**AgAuSn8 (C222): adjusting biaxial strain in the (001) plane to reach a required volume per atom**

At which biaxial strain in the (001) plane does the volume per atom of AgAuSn8 (C222) reach 24.583 Å³, within 0.030 Å³? This is answered by calculations with PBEsol in VASP. Runs can be carried out at -1.5, -0.75, 0, +0.75 and +1.5 %, and at no other setting.

Starting at 0 %, the calculation gives 24.931 Å³.

The current value is too high, and stretching a crystal usually gives it more volume. Accordingly, -1.5 % is chosen next. It gives 24.589 Å³.

This meets the target of 24.583 Å³ within the tolerance. The search is complete.